Which of 10 crystals of the NiAs type has a Fermi velocity of 4.00 ×10⁵ m/s, within 0.30 ×10⁵ m/s? The Fermi velocity is calculated for one candidate at a time with r2SCAN in VASP. The calculations start from structures relaxed beforehand with PBEsol. The mean atomic mass of each candidate is already known and is listed below.

```json
[
  {"candidate": "PtSn", "mean atomic mass (u)": 156.9},
  {"candidate": "SiSn", "mean atomic mass (u)": 73.4},
  {"candidate": "MnAs", "mean atomic mass (u)": 64.9},
  {"candidate": "ZnTe", "mean atomic mass (u)": 96.5},
  {"candidate": "MnP", "mean atomic mass (u)": 43.0},
  {"candidate": "MnN", "mean atomic mass (u)": 34.5},
  {"candidate": "CdTe", "mean atomic mass (u)": 120.0},
  {"candidate": "SnSe", "mean atomic mass (u)": 98.8},
  {"candidate": "ZrSi", "mean atomic mass (u)": 59.7},
  {"candidate": "TiS", "mean atomic mass (u)": 40.0}
]
```

Among crystals of the NiAs type, a higher mean atomic mass has mostly gone with a higher Fermi velocity in earlier results, and the choice is guided by this. TiS is taken first. Its Fermi velocity is 2.70 ×10⁵ m/s. With the result below the target, ZrSi follows, having a mean atomic mass of 59.7 u, which is higher. Its result is 4.87 ×10⁵ m/s. The straight line through the two most recent results meets the target at a mean atomic mass of about 51.8 u. Nearest of the rest is MnP, at 43.0 u, with a result of 3.64 ×10⁵ m/s. The mean atomic mass of the wanted crystal should lie between 43.0 u and 59.7 u, on the evidence of the results so far and the rule behind the search. No untried candidate is to be found there, so the search stopped after three runs. The nearest result was 3.64 ×10⁵ m/s, for MnP.